# Search over pressure for a set volume per atom of MgZnO2 (P3m1)

Target: a volume per atom of 11.428 Å³ for MgZnO2 (P3m1), within 0.050 Å³. To get there, the pressure is changed and each run is calculated in the unnamed plane-wave code with r2SCAN. Calculations are limited to 0, 5, 10 and 15 GPa.

Starting at 0 GPa, the calculation gives 11.807 Å³. Current value too high. As pressure lowers the volume per atom, 5 GPa is the setting to try now. It gives 11.407 Å³. Result accepted: 5 GPa gives 11.407 Å³, close enough to 11.428 Å³, after two runs. Between the runs, the exact value of 11.428 Å³ would be hit at roughly 4.74 GPa.